### Selecting from crystals that contain sulfur by effective electron mass

Using ABINIT 10.8.3 with PBEsol, the workflow calculates the effective electron mass of 11 crystals that contain sulfur one by one until it finds a value of 0.157 mₑ, within 0.010 mₑ. For each candidate, the minimum direct gap is known from previous calculations. The values are as follows.

<table>
<tr><th>candidate</th><th>minimum direct gap (eV)</th></tr>
<tr><td>KLiH2S2 (P-4m2)</td><td>2.99</td></tr>
<tr><td>Al2PbS4 (Cccm)</td><td>2.58</td></tr>
<tr><td>Cd4SeS3 (Pm)</td><td>0.83</td></tr>
<tr><td>KAsS2 (R-3m)</td><td>1.71</td></tr>
<tr><td>ZnS (wurtzite)</td><td>2.14</td></tr>
<tr><td>MgCdSeS (P3m1)</td><td>1.61</td></tr>
<tr><td>Zn2HgS3 (R3m)</td><td>0.68</td></tr>
<tr><td>Zn2Pb2TeSe2S (P3m1)</td><td>1.20</td></tr>
<tr><td>MgCd3SeS3 (P3m1)</td><td>0.99</td></tr>
<tr><td>Ga2CS (R3m)</td><td>1.07</td></tr>
<tr><td>Al2GaInS6 (P-3m1)</td><td>0.99</td></tr>
</table>

The choice is guided by earlier results for crystals that contain sulfur, where the effective electron mass is mostly larger when the minimum direct gap is larger.

For ZnS, the first crystal calculated, the effective electron mass is 0.172 mₑ. With the last result too high, MgCdSeS is chosen next for its smaller minimum direct gap of 1.61 eV. Its calculation gives 0.160 mₑ. This crystal satisfies the target within the tolerance, which ends the search after two runs.